### Locating the biaxial strain in the (11-20) plane at which CdSnO3 (R32) attains a required band gap

This section describes a search for the biaxial strain in the (11-20) plane at which the calculated band gap of CdSnO3 (R32) equals 2.688 eV within 0.010 eV. All runs used PBE0@PBE as implemented in GPAW. The structures employed here were taken from earlier relaxations performed with PBE. Runs are available at -3, -1.5, 0, +1.5 and +3 % and at no other settings.

The initial setting of -3 % results in 2.717 eV. Since the first run was made at an extreme setting and the value obtained was too high, the remaining settings all lie on one side. Of these, 0 % is the next, and it gives 2.628 eV.

A straight line through the last two runs reaches the target at about -2.0 %. The nearest available setting is -1.5 %, which gives 2.684 eV. This lies within the tolerance, and the search ends here.